WPCl (single layer): finding the biaxial strain in its plane that gives the wanted film height

Here the goal is a film height of 3.290 Å for WPCl (single layer), within 0.006 Å, and the setting to vary is biaxial strain in its plane. All runs use PBEsol in GPAW. The available runs are at 0, +1, +2 and +4 %, and computing at any other setting was not possible.

I began at +1 % and got 3.321 Å.

That is too high, and one run doesn't show which way to go, so the second run is at +2 %. It gives 3.292 Å.

Close enough: the result is within tolerance, and two runs were needed in total.